We have 8 crystals that contain arsenic and want one whose density of states near the Fermi level is 0.11 states/eV per atom, give or take 0.02 states/eV per atom. The density of states near the Fermi level is calculated with FLEUR at the PW91 level, one crystal at a time. Note for beginners: the structures were not relaxed with the same method. That step was done beforehand with r2SCAN. We can make use of the mean atomic mass, which is known for every candidate and given in this table.

| candidate | structure | mean atomic mass (u) |
|---|---|---|
| Nb2GeAs | P6_3/mmc | 83.34 |
| AlGaAsN | Pmm2 | 46.41 |
| AgAsSe2 | R-3m | 85.18 |
| Al4Sb3As | Cmmm | 68.52 |
| Ta3As5 | P4/mmm | 114.68 |
| Nb2AsC | P6_3/mmc | 68.19 |
| GaPt6As | P4/mmm | 164.39 |
| LaRh2As2 | P4/nmm | 98.91 |

We can use earlier results for crystals that contain arsenic here: those with a higher mean atomic mass mostly have a higher density of states near the Fermi level, so this guides the choice.

We begin with Nb2GeAs, which gives a density of states near the Fermi level of 0.56 states/eV per atom.

That is too high, so we pick a crystal with a lower mean atomic mass: AlGaAsN, whose mean atomic mass is 46.41 u. It gives 0.12 states/eV per atom.

This is close enough, so this crystal is our answer after two runs.